We search among 13 crystals of space group Amm2 for one with a maximum atomic spin moment of 0.615 μB within 0.100 μB, computing one candidate at a time with PBEsol in Quantum ESPRESSO 7.5.

The table below lists the mean nearest-neighbour distance of each candidate from earlier calculations.

```
candidate,mean nearest-neighbour distance (Å)
Cu2SeSO8,1.635
MnFeCo3Pd3,2.533
Mn3Ga2Fe3,2.452
Ta2VRu3Si3,2.471
FeNi2MoP2,2.241
Co2NiPt,2.484
Co2PdPt3Si3,2.376
Mn2NiPd3Ge3,2.513
VMnAl2B2,2.043
MnNi2Pd3Ge3,2.460
Fe3CoAuPd,2.532
VMnB2,1.976
MnNi,2.461
```

Earlier results indicate that, among crystals of space group Amm2, the maximum atomic spin moment is mostly larger when the mean nearest-neighbour distance is larger. We let this guide the search. The first candidate is Co2PdPt3Si3, and its maximum atomic spin moment comes out as 1.090 μB. To lower the result, we pick FeNi2MoP2, whose mean nearest-neighbour distance is smaller at 2.241 Å. The calculation gives 1.859 μB. The rule of thumb fails for FeNi2MoP2, so more than the mean nearest-neighbour distance matters here. We go on with the search. Since the result is too high, we go to a smaller mean nearest-neighbour distance: VMnB2, at 1.976 Å, gives 1.308 μB. Drawing a straight line through the last two results, we expect the target at a mean nearest-neighbour distance of about 1.643 Å. The nearest candidate left is Cu2SeSO8 (1.635 Å), which yields 0.643 μB. This crystal is the one the search looks for, and the search ends after four runs.